At which shear strain between [110] and [001] does the Fermi velocity of Ga2Pt (antifluorite) reach 10.32 ×10⁵ m/s, within 0.01 ×10⁵ m/s? Calculations with PBEsol in the unnamed plane-wave code answer this. Runs are possible only at 0, +1.12, +2.25 and +3.38 %.

At 0 %, the first calculation gives 10.59 ×10⁵ m/s. The first run used a setting at one end of the range. Its value was too high. Only settings on one side remain. The next run uses +1.12 %. It gives 10.51 ×10⁵ m/s.

Joined by a straight line, the last two runs reach the target at about +3.8 %. So the next run is at +3.38 %, the nearest setting available. It gives 10.32 ×10⁵ m/s. The result is close enough to the target. No further runs are needed.